At which biaxial strain in the (001) plane does the in-plane stress of ZnSnAs2 (I-42d) come to 0.7 GPa, to within 0.1 GPa? Calculations with optPBE-vdW in VASP 6.6.1 are used to find out. Only the settings -1, -0.5, +0.5 and +1 % can be run.

The first run, at −1 %, gives −0.8 GPa.

Given that the present value is too low and that more stretching needs more tensile stress, the appropriate next setting is −0.5 %. It gives −0.4 GPa.

A straight line through the last two points meets the target at about +0.88 %, so the next run is at +1 %, the nearest available setting. It gives 0.7 GPa.

This is within the tolerance, and the search ends.